### Which of the crystals that contain lead has the wanted band gap

A band gap of 0.9 eV, within 0.1 eV, is sought among 11 crystals that contain lead. The band gap of each candidate is obtained separately from a PBE calculation in PySCF. Before these calculations, each structure was relaxed with PBEsol. What is known beforehand is the mean atomic mass of each candidate, as given below.

| candidate | mean atomic mass (u) |
|---|---|
| TaNbPb2S4 (P-6m2) | 102.1 |
| ZrHfPb2O6 (P4/mmm) | 78.0 |
| TaPb2BiO6 (Amm2) | 90.0 |
| SiPbAs2 (R3m) | 96.3 |
| BaSrHfPbO6 (F-43m) | 70.7 |
| CdPb3Se4 (R-3m) | 131.2 |
| BaPbSe2 (P4/mmm) | 125.6 |
| NdAuPb (P6_3mc) | 182.8 |
| SrHf2PbS6 (Amm2) | 84.4 |
| CsPbBr3 (Amm2) | 116.0 |
| Pb2TeS (R-3m) | 143.5 |

The choice is guided by earlier results for crystals that contain lead, in which the band gap mostly falls as the mean atomic mass rises. The search opens with CdPb3Se4, for which the result is 0.4 eV. As the result is too low, the search moves to a lower mean atomic mass and takes CsPbBr3 (116.0 u), which comes out at 1.6 eV. The last two results, taken on a straight line, point to a mean atomic mass of about 124.9 u, so BaPbSe2 is chosen, whose mean atomic mass of 125.6 u is closest among those left. It gives 0.9 eV. This result lies within the tolerance, and the crystal is the one sought.